### Finding the biaxial strain in the (001) plane that gives K2Zn6O7 (P4_2/mnm) the mean nearest-neighbour distance we want

Our task is to find the biaxial strain in the (001) plane at which K2Zn6O7 (P4_2/mnm) has a mean nearest-neighbour distance of 2.0385 Å, within 0.0005 Å. We shall do this by running r2SCAN calculations in VASP. You cannot pick any setting you like, though. A run can be carried out at -2.4, -1.6, -0.8 and 0 % only.

The first run, at −0.8 %, gives 2.0353 Å.

So far the value is too low. Since stretching a crystal usually moves its atoms apart, the next setting to try is 0 %, which gives 2.0386 Å.

This lies within the tolerance, so the search is finished after two runs.